### Tuning the surface energy of ZnO (rock salt) by thickness of a film with (110) faces

The question addressed here is at which thickness of a film with (110) faces the surface energy of ZnO (rock salt) comes to 2.458 J/m² within 0.002 J/m². Calculations with PBEsol+D3(BJ) in SIESTA provide the answer. Runs can be carried out at 6, 9, 12.1 and 15.1 Å, and at no other setting.

Starting at 6 Å, the calculation returns 2.368 J/m². The value from the first run, made at the end of the available range, is too low. The search accordingly moves to the settings that remain on one side, beginning with 9 Å, which gives 2.442 J/m². Continuing in the same direction, the next run at 15.1 Å gives 2.463 J/m². The target lies between the results at 9 Å and 15.1 Å, so the next run is made at 12.1 Å, between them. It gives 2.458 J/m². The target of 2.458 J/m² is thereby met within the tolerance, and the search ends after four runs.